The aim was to find the biaxial strain in the (110) plane at which the volume per atom of LiMg14SbO16 (P4/mmm) reached 10.00 Å³, within 0.02 Å³. This was done with PBEsol calculations in VASP. Runs were possible at -1.5, -0.75, 0, +0.75 and +1.5 % and at no intermediate or further settings.

Starting at 0 %, the first result was 9.79 Å³. At this stage the result was too low. It is known that stretching a crystal usually gives it more volume, so the search moved to +0.75 %. There the value was 9.90 Å³. Drawing a straight line through the last two results placed the target near +1.43 %. The closest setting available was +1.5 %, and it gave 10.01 Å³. Since this fell within the tolerance, the search stopped after three runs.